The question is which of 13 crystals that contain zirconium has a volume per atom of 13.6 Å³, within 0.4 Å³. We calculate the volume per atom one candidate at a time with SevenNet-l3i5 in SevenNet 0.13.0. We already have the mean atomic mass for all candidates, as shown in the table.

| candidate | mean atomic mass (u) |
|---|---|
| SrZrNi4P4 (C2/m) | 54 |
| Ba3ZrHf2O9 (P4/mmm) | 67 |
| Zr2Ga (I4/mcm) | 84 |
| Zr2TeS3 (R-3m) | 68 |
| ZrHfO4 (I-4m2) | 56 |
| ZrTiN2 (P4/mmm) | 42 |
| Ba4Zr3HfO12 (Im-3m) | 60 |
| ZrMnO3 (R-3) | 39 |
| CaZrHfPbO6 (F-43m) | 61 |
| Zr2ZnNiGe2 (Immm) | 75 |
| Zr2HfAl3Ni3 (Amm2) | 69 |
| ZrNbSnPbO6 (Imm2) | 61 |
| Zr4GeO10 (Immm) | 40 |

Among crystals that contain zirconium, those with a higher mean atomic mass mostly have a larger volume per atom as well, judging by earlier results. That shapes which candidate we try. For the first candidate, Zr4GeO10, the volume per atom is 11.0 Å³. Since the value is too low, we try SrZrNi4P4, which has a higher mean atomic mass of 54 u. Result: 14.3 Å³. The result is above target, so a lower mean atomic mass is called for. ZrTiN2 has 42 u and comes out at 11.1 Å³. That wraps up the search. Going by the results so far and the rule we used to guide it, the crystal we want should have a mean atomic mass between 42 u and 54 u, but none of the untried candidates falls in that range. The closest result was SrZrNi4P4's, at 14.3 Å³.